What biaxial strain in the (0001) plane brings the minimum direct gap of GaS (P-6m2) to 2.40 eV, within 0.08 eV? This was settled by calculations with r2SCAN+D3(BJ), using GPAW 26.7.0. The settings at which runs are possible are limited to -1.5, 0, +1.5 and +3 %.

The first run, at 0 %, gave 2.21 eV.
Too low a value was obtained, and one run does not show which way to go. A second run at +3 % gave 1.44 eV.
This moved away from the target, and the next run was made on the other side, at -1.5 %. It gave 2.61 eV.
The target of 2.40 eV could not be met within the tolerance. It falls between the results for -1.5 % and 0 %, two neighbouring settings, and of these 0 % is closer, with 2.21 eV. Interpolating linearly between the two results places the target at about -0.7 %.